Among 10 crystals that contain zinc, we searched for one with a maximum zone-centre phonon frequency without LO shift of 851 cm⁻¹, within 20 cm⁻¹, calculating one candidate at a time with UPET at the PET-MAD-S 1.6 level.

The mean nearest-neighbour distance of each candidate is known from earlier calculations and is listed in the following table.

| candidate | mean nearest-neighbour distance (Å) |
|---|---|
| Zr2ZnPd (Heusler) | 2.88 |
| ZnGe2SnN4 (Cm) | 1.90 |
| ZnAu5Pt6 (P-6m2) | 2.76 |
| Mg2ZnCdS4 (Cm) | 2.41 |
| ZnSnN2 (R3m) | 2.04 |
| ZnGaAgSe3 (Cm) | 2.45 |
| Zn6Te5S (P-4m2) | 2.58 |
| Zn3Cd3Te5Se (P3m1) | 2.68 |
| ZnPbTeSe (P3m1) | 2.66 |
| ZnHg2N2 (I4/mmm) | 2.08 |

Among crystals that contain zinc, a larger mean nearest-neighbour distance has mostly gone with a lower maximum zone-centre phonon frequency without LO shift in earlier results, and the choice of candidates is guided by this. Calculated first, ZnPbTeSe has a maximum zone-centre phonon frequency without LO shift of 184 cm⁻¹. As the result is too low, ZnGe2SnN4 was taken next because of its smaller mean nearest-neighbour distance, 1.90 Å, and it gives 839 cm⁻¹. As this value agrees with 851 cm⁻¹ within the tolerance, this is the crystal sought, and the search ends here.